### The strain along [1-100] under uniaxial stress at which AlGaIn4Sb2As4 (P3m1) attains a given mean nearest-neighbour distance

The question is at which strain along [1-100] under uniaxial stress the mean nearest-neighbour distance of AlGaIn4Sb2As4 (P3m1) reaches 2.5687 Å, within 0.0006 Å. Calculations with PET-OMAD-S in UPET 0.3.1 provide the answer. Only the settings -2.4, -1.6, -0.8 and 0 % can be examined, as the runs are restricted to these values.

At 0 %, the initial run yields 2.5795 Å. Because stretching a crystal usually moves its atoms apart, a result that is too high points to the side of the range where −1.6 % lies, and the run at that setting gave 2.5728 Å. A linear estimate based on the two most recent runs places the target near −2.58 %, so the next calculation is made at −2.4 %, the closest available setting. It yields 2.5684 Å. That result falls within the tolerance, which brought the search to an end.